Which of 13 crystals that contain aluminium has a minimum direct gap of 3.264 eV, to within 0.100 eV? The minimum direct gap is calculated for one candidate after another with LDA in VASP.

Earlier calculations already provide volume per atom for all candidates, summarised in this table.

```
candidate           volume per atom (Å³)
GaAlN2 (Pmc2_1)                    10.68
AlGa3SbP3 (Pmm2)                   21.66
ScAlBi2O6 (P-6m2)                  13.38
AlGa2In3P6 (Cm)                    22.24
ScAlGaN3 (P3m1)                     9.43
TaAlSn2O6 (P4/mmm)                 11.69
AlTlAsP (Pmm2)                     24.26
TaNbAl2O8 (I-4m2)                  10.40
GaAlAs2 (Pmc2_1)                   22.30
LiAlH2CO5 (Imma)                    8.70
Al2Ga3P5 (Cm)                      19.85
GaAlAs2 (R3m)                      22.30
Al4AsP3 (Amm2)                     20.71
```

Guiding the choice is a rule from earlier results for crystals that contain aluminium: as volume per atom rises, minimum direct gap mostly falls.

A first calculation on ScAlBi2O6 yields 1.483 eV. The value lies below the target. A candidate with a smaller volume per atom is needed. LiAlH2CO5, at 8.70 Å³, gives 5.204 eV. Next, GaAlN2 is chosen, since its volume per atom of 10.68 Å³ lies nearest to the 11.14 Å³ given by a straight line through the last two results. It gives 3.211 eV. Here the result is within the tolerance around the target 3.264 eV, so this is the crystal sought.